### The mean nearest-neighbour distance of Al2GaSb2As (P3m1) as a function of biaxial strain in the (10-10) plane

Goal: a mean nearest-neighbour distance of 2.595 Å for Al2GaSb2As (P3m1), within 0.001 Å, by choice of biaxial strain in the (10-10) plane. The runs are done with PBE in VASP. The calculations can be set up for the following settings and no others: 0, +1, +2 and +3 %.

Starting at +2 % gives 2.603 Å.
It is known that stretching a crystal usually moves its atoms apart. The value so far is too high, so the next run uses +1 %, with a result of 2.595 Å.
This falls within the tolerance. The search is complete after two runs.